Here is the search for a density of 12.1 g/cm³, within 0.6 g/cm³, among 12 crystals of space group P6_3/mmc. The density was calculated for one candidate at a time, with PET-OMat-S in UPET 0.3.1. The mean atomic mass of every candidate is already known and is listed below.

| candidate | mean atomic mass (u) |
|---|---|
| PdSi2 | 54 |
| Ti2GaFe3 | 55 |
| Rh5B4 | 62 |
| Hf4AlN3 | 98 |
| ZrIr3 | 167 |
| CsCuCl3 | 61 |
| AlCuS2 | 39 |
| Au2Pt | 196 |
| Ir | 192 |
| TiRuSn | 89 |
| YbC6 | 35 |
| Co | 59 |

Within crystals of space group P6_3/mmc, earlier results point to a higher density for those with a higher mean atomic mass in most cases, so I used that as a guide. I started with Ti2GaFe3, which came out at 7.0 g/cm³. That is too low, so the next candidate had a higher mean atomic mass: Hf4AlN3, at 98 u. It gave 11.8 g/cm³. This crystal fits the target, so no further candidates needed checking.